This section finds the pressure at which TeSO6 (R-3) has a volume per atom of 9.38 Å³, within 0.01 Å³. The runs use PET-MAD-S 1.6 in UPET 0.3.1. Runs are available only at 0, 1.5, 3 and 4.5 GPa.

At 0 GPa, the first run gives 9.47 Å³. The next run uses 1.5 GPa and gives 9.38 Å³. This choice follows from the last result, which was too high, and from the fact that pressure lowers the volume per atom. That is within the tolerance, so no further run is needed.